The question for WSi2 (I4/mmm) is at which uniaxial strain along z its shortest interatomic distance reaches 2.544 Å, within 0.005 Å. We answer it with PBEsol calculations in the unnamed code. We cannot choose the setting freely, because runs are possible only at -2.5, -2, -0.5, 0, +0.5, +1, +1.5, +2, +2.5 and +3 %.

Our first run is at 0 %. It gives 2.588 Å. As stretching a crystal usually moves its atoms apart, and the present value is too high, the search moves towards −2 %. With this setting we obtain 2.541 Å.

This is within the tolerance of the target, so the search ends here. If we interpolate between the runs, the value 2.544 Å itself is reached at roughly −1.872 %.